The question here is which biaxial strain in its plane brings the minimum direct gap of PbPS3 (single layer) to 2.896 eV, within 0.020 eV. We answer it with HSE06 calculations in VASP 6.6.1. These calculations start from structures that had already been relaxed with another method, PBE. Runs are possible at 0, +1, +2 and +4 %, and at no other settings.

The first run, at 0 %, gives 3.004 eV.
The opening run sat at one end of the range of settings, and its value was too high. With only one direction left to explore, we move to +1 %, which produces 2.898 eV.
That is close enough, and the search ends.